## Target effective hole mass: a search over crystals that contain chromium

The aim is to find, among 11 crystals that contain chromium, one with an effective hole mass of 1.66 mₑ ± 0.09 mₑ. Candidates are calculated one by one with PBEsol in Quantum ESPRESSO.

For each candidate, the band gap from earlier calculations is shown in the table.

```
candidate	band gap (eV)
LiCrS2 (C2/m)	0.79
CrBeN2 (P6_3/mmc)	0.50
CrAg2O4 (Cmcm)	0.94
Na2CrO4 (Cmcm)	2.81
CaCrO4 (I4_1/amd)	2.27
ZnCr2O4 (I4_1/amd)	1.18
Cr2CuAgO4 (C2/m)	0.63
CrCuSO (Pm)	0.48
CaCr2O4 (I4_1/amd)	1.37
TaNbCr2O8 (Imm2)	0.64
Rb4CrS4 (P-43m)	0.48
```

For crystals that contain chromium, a larger band gap mostly goes with a larger effective hole mass. The choice of candidate follows this.

CrCuSO is calculated first. The effective hole mass is 1.37 mₑ.

To bring the value up, a crystal with a larger band gap is chosen. This is TaNbCr2O8 (0.64 eV), which gives 1.72 mₑ.

This meets the target of 1.66 mₑ. The search ends here.